## Finding the strain along [110] under uniaxial stress that gives Cd5Te4Se (I-4) the wanted mean nearest-neighbour distance

I want to find the strain along [110] under uniaxial stress at which Cd5Te4Se (I-4) has a mean nearest-neighbour distance of 2.737 Å, to within 0.001 Å. The runs use PBEsol in VASP. The setup allows runs at 0, +1.5, +3 and +4.5 %, with no settings in between or beyond these.

The run at 0 % comes out at 2.729 Å. The value so far is too low. Since stretching a crystal usually moves its atoms apart, the next run moves to +3 %, which gives 2.735 Å. A linear estimate from the last two points puts the target near +4.0 %. I run at +4.5 %, the closest setting, and get 2.737 Å. With this result inside the tolerance, the search is complete after three runs.